Find, among 8 crystals of space group P31m that contain phosphorus, one with a lattice parameter a of 6.7974 Å within 0.0700 Å. Each candidate is calculated in turn with MACE-MPA-0 in MACE. The mean atomic mass of each candidate is already known:

```
candidate	mean atomic mass (u)
Al3GaIn2P6	47.18
B6AsP2N3	20.31
Al6Sb3AsP2	55.34
Mg3SiGe2P3N3	31.77
B6P5N	19.48
YSc3Ga3In2P9	52.30
Sc2AlGa3P6	42.66
Al6Sb3As2P	59.00
```

Guide: in earlier results for crystals of space group P31m that contain phosphorus, the lattice parameter a is mostly larger where the mean atomic mass is higher.

Calculating YSc3Ga3In2P9 first yields a lattice parameter a of 6.5214 Å. Too low, so the next pick has a higher mean atomic mass: Al6Sb3As2P, 59.00 u, giving 7.2077 Å. The last two results, on a straight line, meet the target at a mean atomic mass of about 54.99 u. Nearest among those left: Al6Sb3AsP2, 55.34 u, giving 7.1528 Å. After three runs, the search for 6.7974 Å stops without a match. The results and the search rule require a mean atomic mass between 52.30 u and 55.34 u, and none of the remaining candidates lies in that interval. The nearest value found was 6.5214 Å, for YSc3Ga3In2P9.